The question here is which pressure brings the volume per atom of Ta3NbO10 (Amm2) to 16.59 Å³ within 0.05 Å³, and we address it with PET-MAD-S 1.6 in UPET. Because the runs could be performed only at 0, 1.5, 3 and 4.5 GPa, the search for the wanted value is restricted to these settings.

We begin at 0 GPa, which yields 17.20 Å³. The value so far was too high. Because pressure lowers the volume per atom, the next run used 1.5 GPa, which gave 16.88 Å³.

Following a linear estimate of about 2.9 GPa from the last two runs, we take the closest available setting, 3 GPa, which gives 16.58 Å³. The result falls within the tolerance, which ends the search after three runs.

Each run described in this section appears in the table below, arranged in the order in which it was made.

```
pressure (GPa)  volume per atom (Å³)
0                              17.20
1.5                            16.88
3                              16.58
```